## Tuning the in-plane stress of WSeS (P-3m1) by biaxial strain in the (0001) plane

The aim is to determine at which biaxial strain in the (0001) plane the in-plane stress of WSeS (P-3m1) reaches 2.07 GPa, within 0.40 GPa. This is addressed with calculations at the GFN1-xTB level in tblite. Calculations are available only at -2, -1, +1 and +2 %.

Initially, a run is made at +2 %. It returns 4.08 GPa. More stretching needs more tensile stress, as is known. As the value so far is too high, the search continues with −1 %, which produces −2.26 GPa.

A linear estimate from the last two runs places the target at about +1.0 %. The run is made at +1 %, the nearest available setting, and gives 2.11 GPa. The value is thus close enough to the target of 2.07 GPa, and the search concludes.